# The biaxial strain in the (0001) plane that gives TiCu (WC type) a chosen Fermi velocity

At which biaxial strain in the (0001) plane does the Fermi velocity of TiCu (WC type) come to 3.043 ×10⁵ m/s, within 0.020 ×10⁵ m/s? Calculations with PBEsol in GPAW 26.7.0 answer this. Only the settings -2.4, -1.6, -0.8 and 0 % are available for this search.

At 0 %, the first calculation gives 2.910 ×10⁵ m/s. The opening run takes the outermost setting and falls short of the target. No setting lies further out, so the next candidate is -1.6 %. It gives 3.153 ×10⁵ m/s. A linear estimate from the last two runs puts the target near -0.88 %. The run at -0.8 %, the closest setting available, gives 3.030 ×10⁵ m/s. This meets the target of 3.043 ×10⁵ m/s within the tolerance, so no further run follows.